Which biaxial strain in the (001) plane gives SrSnO3 (P4/mbm) a band gap of 2.98 eV, within 0.02 eV, is determined here by calculations with HSE06@PBE in GPAW 26.7.0. Before these calculations, the structures were relaxed with another method, PBE. Runs could be performed at -2.25, -1.5, -0.75 and 0 % and at no other settings.

Starting at 0 %, the value obtained is 2.82 eV.

With the first run placed at the extreme end of the range and its result too low, the search could only move in one direction. -0.75 % was therefore tried next, giving 2.97 eV. The result falls within the tolerance, which concluded the search.